Using MACE-MPA-0 in MACE 0.3.16, I searched 12 crystals of space group C2/m for a formation energy of -2.14 eV/atom, within 0.10 eV/atom, one calculation at a time. For each candidate, the mean nearest-neighbour distance is known from earlier calculations. Here are the values.

```
candidate	mean nearest-neighbour distance (Å)
Nb3CrN4	2.135
Al5Co2	2.540
CoNi4Si10	2.330
Hf2Ta3O10	2.169
Na2LaLuS4	2.787
MgCuS2	2.396
Rh5Ir	2.705
GaBiTe3	2.867
CrW3Mo2N6	2.132
HfNb5N6	2.205
Hf3GeO8	1.994
Ga4SiO8	1.840
```

Among crystals of space group C2/m, earlier results suggest that a larger mean nearest-neighbour distance mostly goes with a higher formation energy. That gave me a way to choose.

1. The search opens with GaBiTe3, whose formation energy turns out to be -0.07 eV/atom.
2. The value is too high, so the next candidate has a smaller mean nearest-neighbour distance: HfNb5N6, at 2.205 Å, giving -1.12 eV/atom.
3. Since the value is too high, I chose Ga4SiO8, with a mean nearest-neighbour distance of 1.840 Å, which is smaller. The result is -2.17 eV/atom.

So this is the crystal the search was meant to find.